### Setting the biaxial strain in the (100) plane so that GaAlN2 (Pmn2_1) has the required mean nearest-neighbour distance

Task: determine the biaxial strain in the (100) plane for which the mean nearest-neighbour distance of GaAlN2 (Pmn2_1) equals 1.8907 Å to within 0.0030 Å, using MACE-MPA-0 calculations in MACE. Calculations can only be run at the following settings: -3, -1.5, 0, +1.5 and +3 %.

At +3 % the result is 1.9428 Å. The value so far is too high. Since stretching a crystal usually moves its atoms apart, the next setting to try is +1.5 %, which gives 1.9285 Å. A straight line through the last two runs reaches the target at about -2.5 %. The nearest available setting is -3 %, which gives 1.8888 Å. That is close enough to the target, so we stop here.

The following table sets out each run in turn, in the order in which the calculations were made.

```
strain (%)  mean nearest-neighbour distance (Å)
3                                        1.9428
1.5                                      1.9285
-3                                       1.8888
```